At which isotropic strain does the shortest interatomic distance of HfS2 (CdI2 type) reach 2.516 Å, within 0.001 Å? To answer this I ran calculations with PBEsol in the unnamed code. Runs are possible only at the following settings: 0, +1, +1.5 and +2.5 %.

At +1.5 %, the first calculation gave 2.529 Å. It is known that stretching the lattice lengthens the bonds. As the value was too high, the next run used +1 %, and the result was 2.525 Å.

Drawing a straight line through the last two results, one arrives at about -0.12 %. The closest setting available is 0 %, and it gave 2.516 Å. As this is within the tolerance, no further runs were needed. The search took three runs in total.